Finding the strain along [001] under uniaxial stress that gives YRh (CsCl type) its target Fermi velocity

The question for YRh (CsCl type) is at which strain along [001] under uniaxial stress its Fermi velocity reaches 5.11 ×10⁵ m/s, within 0.02 ×10⁵ m/s. We answer it with LDA calculations in SIESTA. For this study, runs are limited to -2.25, -1.5, -0.75 and 0 %, with nothing in between.

We start at 0 % and get 4.88 ×10⁵ m/s. The starting run used an end-of-range setting, and the result undershot. Only one side is left to try, so -0.75 % comes next, with a result of 4.95 ×10⁵ m/s. A straight line through the last two runs reaches the target at about -2.46 %. The nearest available setting is -2.25 %, which gives 5.35 ×10⁵ m/s. The straight line through the two most recent runs hits the target around -1.35 %. At -1.5 %, the nearest available setting, we get 5.12 ×10⁵ m/s. Good enough: it is inside the tolerance band around 5.11 ×10⁵ m/s, so no further runs are needed.